**Using the strain along a shortest lattice vector under uniaxial stress to reach a given film height for GeSb2Te3Se (single layer)**

We look for the strain along a shortest lattice vector under uniaxial stress that brings the film height of GeSb2Te3Se (single layer) to 10.622 Å, with a tolerance of 0.005 Å, using CHGNet 0.3.0 calculations in the chgnet package. The runs are restricted to -1, -0.5, 0, +0.5 and +1 %, and no other settings can be used.

The first calculation is made at -0.5 % and gives 10.675 Å.

That value is too high, but a single run does not show in which direction to move. A second run at +0.5 % gives 10.623 Å. The target of 10.622 Å is met within the tolerance, and the search ends here.